Question: at which uniaxial strain along x does the volume per atom of HfSi2 (Cmcm) reach 16.58 Å³, within 0.04 Å³? Answered with PBE calculations in the unnamed plane-wave code. The available settings are -5.13, 0, +0.65 and +2.01 %, and no runs can be made at other values.

Initial setting 0 % gives 16.39 Å³. Current value: too low. It is known that stretching a crystal usually gives it more volume. This points to +0.65 % as the next setting, and it gives 16.50 Å³. The last step moved toward the target but fell short, so +2.01 % is next. It gives 16.72 Å³. No available setting is within the tolerance. Between the neighbouring settings +0.65 % and +2.01 % the result passes 16.58 Å³, but neither value is near enough. +0.65 % is closer and gives 16.50 Å³. Drawing a straight line between the two results gives about +1.14 % as the crossing point.